The question is which share of Mo replaced by Cr brings the density of FeCoMo4B4 (P4/m) to 8.667 g/cm³, within 0.090 g/cm³. Calculations with PBE in Quantum ESPRESSO 7.5 answer it. Runs are possible only at 0, 25, 50, 75 and 100 %.

The first run, at 50 %, gives 7.825 g/cm³. This undershoots the target. A second setting, 100 %, tests the direction. The result is 6.936 g/cm³. A straight line through the last two runs reaches the target near 3 %. The nearest available setting is 0 %. It gives 8.639 g/cm³. The result lies within the tolerance. No further runs are needed.